**Si3P4 (P6_3/m): finding the pressure that gives a chosen lattice parameter c**

This search looks for the pressure that brings the lattice parameter c of Si3P4 (P6_3/m) to 3.6419 Å, with a tolerance of 0.0010 Å, using PBE+D3(BJ) calculations run in SIESTA. We were able to run the calculations at 0, 0.5, 1, 1.5 and 2 GPa, and at no other settings.

The first run, at 0 GPa, gives 3.6579 Å.
With the value too high, the choice of the next setting follows from the fact that pressure usually shortens the lattice parameters. Accordingly, 0.5 GPa is tried next, and it yields 3.6511 Å.
Drawing a straight line through the two most recent points gives roughly 1.18 GPa for the target. The closest setting we can use is 1 GPa, and it yields 3.6445 Å.
The direction was right and the step too short. A run further on, at 1.5 GPa, gives 3.6383 Å.
Between 1 GPa and 1.5 GPa the result passes the target of 3.6419 Å, but neither of these neighbouring settings lands within the tolerance. The best available result is 3.6445 Å, from 1 GPa. Linear interpolation places the target at roughly 1.21 GPa.

The complete set of runs, in order of execution, is given in the table that follows.

| pressure (GPa) | c (Å) |
|---|---|
| 0 | 3.6579 |
| 0.5 | 3.6511 |
| 1 | 3.6445 |
| 1.5 | 3.6383 |